Tuning the film height of TiTeS (single layer) by biaxial strain in its plane

Using VASP with PBEsol, the search determines the biaxial strain in its plane at which the film height of TiTeS (single layer) equals 3.13 Å, within a tolerance of 0.01 Å. The available settings are 0, +1, +2 and +3 %, and runs at any other setting are not possible.

Starting at +1 %, the workflow obtains 3.10 Å.

This is too low, and a single run does not show which way the setting should move, so a second run follows at 0 %. It gives 3.13 Å. With this, the target of 3.13 Å is met within the tolerance, and no further runs are needed.